Zr3HfTi2N6 (Amm2): strain normal to the plane as controlled by biaxial strain in the (001) plane

The aim is to find the biaxial strain in the (001) plane at which Zr3HfTi2N6 (Amm2) has a strain normal to the plane of 0.79 % (tolerance 0.10 %). Calculations were run with r2SCAN in VASP 6.6.1. The available settings are limited to -3, -1.5, +1.5 and +3 %.

At +1.5 %, the starting point, the result is -0.70 %. The current value is too low, and a crystal that is stretched in a plane usually gets thinner across it. The search therefore continued with -3 %, which produced 1.64 %. Drawing a straight line through the last two results puts the target near -1.4 %. At -1.5 %, the nearest setting available, the value is 0.79 %. The value is accepted, being within the tolerance, and the search ends.